Task: among 10 crystals of space group Cmmm, find one whose density of states near the Fermi level is 0.9 states/eV per atom, within 0.1 states/eV per atom. Candidates are computed one after another. We use WC in Quantum ESPRESSO. A separate relaxation with PBEsol gave the crystal structures.

The mean atomic mass is known for all candidates. The table gives it.

| candidate | mean atomic mass (u) |
|---|---|
| Fe2PdPt | 103.3 |
| Al2CoNi | 42.9 |
| Ni3Pt | 92.8 |
| Fe2NiPt | 91.4 |
| Al4RuMo | 50.8 |
| Al4Ni3Ag | 49.0 |
| Cr2AlB2 | 30.5 |
| Ni3Pd | 70.6 |
| Fe2CoPt | 91.4 |
| CuIr | 127.9 |

The choice rests on earlier results for crystals of space group Cmmm. There, a higher mean atomic mass mostly comes with a higher density of states near the Fermi level.

1. The first candidate is Ni3Pt. Its density of states near the Fermi level comes out as 1.6 states/eV per atom.
2. The result lies above the target. So we move to a lower mean atomic mass. Al2CoNi, with 42.9 u, gives 0.6 states/eV per atom.
3. Draw a straight line through the last two points. It meets the target near a mean atomic mass of 57.9 u. Al4RuMo is closest, at 50.8 u, and yields 0.9 states/eV per atom.

This crystal meets the target of 0.9 states/eV per atom. The search stops here.